I searched 11 crystals that contain tungsten for an effective hole mass of 4.96 mₑ within 0.20 mₑ. The effective hole mass of each candidate was computed individually with PBEsol in the unnamed code. The band gap of each candidate is known from earlier calculations and is listed in the following table.

\begin{tabular}{lrr}
\hline
candidate & structure & band gap (eV) \\
\hline
W2PN3 & Cm & 0.62 \\
Zr2WMoO10 & Cm & 0.77 \\
BaCaWPbO6 & I-4 & 2.66 \\
Na4WMoO8 & F-43m & 4.54 \\
CsNbWO6 & Imma & 2.80 \\
MnWO4 & P2/c & 0.48 \\
CaWS4 & I4\_1/a & 0.79 \\
W3MoSe12 & P4 & 0.39 \\
HfWO5 & Pmc2\_1 & 0.77 \\
WMoSn2O10 & Pm & 1.19 \\
SrMnWO6 & P312 & 1.64 \\
\hline
\end{tabular}

Earlier results for crystals that contain tungsten show that those with a larger band gap mostly have a larger effective hole mass, and I used this to guide the choice. I began with W3MoSe12, which gave 0.60 mₑ. The value was too low. Na4WMoO8 has a larger band gap (4.54 eV) and gave 5.05 mₑ. That places the crystal within the tolerance, and the search among the candidates ended there.